Among 12 crystals that contain potassium, we look for one with a band gap of 0.65 eV ± 0.09 eV. Candidates are calculated one by one with AM05 in VASP. Relaxation of the structures was done first, with r2SCAN. For all candidates, the mean atomic mass is already available:

| candidate | mean atomic mass (u) |
|---|---|
| KSrNbSbO6 (F-43m) | 43.74 |
| KSrNbPO6 (F-43m) | 34.66 |
| K2AgSbI6 (Fm-3m) | 106.92 |
| K2IrF6 (P-3m1) | 42.71 |
| KNa2SbS4 (I-42m) | 41.88 |
| K2AgSbCl6 (Fm-3m) | 52.05 |
| K2AgSbF6 (Fm-3m) | 42.18 |
| KLaTi2O6 (P4/mmm) | 36.97 |
| KNaNb2O6 (R3m) | 34.39 |
| K2AgSbBr6 (Fm-3m) | 78.72 |
| KSrTaNbO6 (F-43m) | 49.66 |
| KLiNb2O6 (R3m) | 32.78 |

Guide: among crystals that contain potassium, earlier results link a higher mean atomic mass with a smaller band gap in most cases.

First candidate: K2AgSbI6, with 0.29 eV.

The result is below the target. A lower mean atomic mass is needed, so K2AgSbBr6 (78.72 u) comes next and gives 0.70 eV.

The search is over: this is the crystal sought. Total: two runs.